Finding the biaxial strain in the (001) plane that gives Si2GeO6 (C2) a target density

We want to find the biaxial strain in the (001) plane that brings the density of Si2GeO6 (C2) to 3.058 g/cm³, give or take 0.006 g/cm³, using PBEsol in GPAW 26.7.0. Runs can be done at 0, +0.75, +1.5 and +2.25 %, but not at any setting in between or beyond.

Our starting point is +1.5 %, which gives 3.096 g/cm³.
Physics helps here: stretching a crystal usually lowers its density. As the current value is too high, we move to +2.25 %. The result is 3.059 g/cm³.
That meets the target of 3.058 g/cm³. The search is complete after two runs.